Which of 10 crystals that contain vanadium has a formation energy of −0.51 eV/atom, within 0.03 eV/atom? Candidates are calculated one at a time with PBEsol in Quantum ESPRESSO 7.5.

The volume per atom of every candidate is known from earlier calculations and is listed below.

<table>
<tr><th>candidate</th><th>structure</th><th>volume per atom (Å³)</th></tr>
<tr><td>TaVMoO8</td><td>Cm</td><td>13.2</td></tr>
<tr><td>Ba2VBiN4</td><td>P4mm</td><td>17.7</td></tr>
<tr><td>VGe2Sb</td><td>R3m</td><td>19.1</td></tr>
<tr><td>Ta2NbVC2N2</td><td>P3m1</td><td>10.4</td></tr>
<tr><td>TiTa2VC4</td><td>P2/m</td><td>10.2</td></tr>
<tr><td>Nb5V2C3N4</td><td>Imm2</td><td>10.2</td></tr>
<tr><td>TaVSi2</td><td>Immm</td><td>14.0</td></tr>
<tr><td>V2N</td><td>P-31m</td><td>10.2</td></tr>
<tr><td>VSe</td><td>NiAs type</td><td>16.6</td></tr>
<tr><td>TiV2Si6</td><td>C222</td><td>12.9</td></tr>
</table>

Earlier results for crystals that contain vanadium indicate that those with a larger volume per atom mostly have a higher formation energy, and the search uses this. The first candidate is TiV2Si6, with a formation energy of −0.62 eV/atom. This is too low, so the next candidate has a larger volume per atom: TaVMoO8, with 13.2 Å³. It gives −2.37 eV/atom. Against the rule of thumb, TaVMoO8 moved the result away from the target. Volume per atom alone does not decide, and the search goes on. Next, with a larger volume per atom: VGe2Sb (19.1 Å³), giving 0.17 eV/atom. Linear estimate: volume per atom of about 17.5 Å³. Nearest remaining candidate: Ba2VBiN4 (17.7 Å³), giving −0.51 eV/atom. The search stops here, since this crystal matches −0.51 eV/atom.